Finding the biaxial strain in the (010) plane that gives AlIn2AsN2 (Pm) a chosen mean nearest-neighbour distance

We want to know at which biaxial strain in the (010) plane the mean nearest-neighbour distance of AlIn2AsN2 (Pm) comes to 2.122 Å, allowing a deviation of 0.001 Å. Calculations with PBEsol in the unnamed code give the answer. The runs can only be made at the following settings: -1.6, -0.8, 0, +0.8 and +1.6 %.

As a starting point, we take 0 %. The result is 2.130 Å. At this point the value is too high. It is known that stretching a crystal usually moves its atoms apart, so the search moves to -0.8 %. The result there is 2.122 Å. This meets the tolerance, and the search finishes.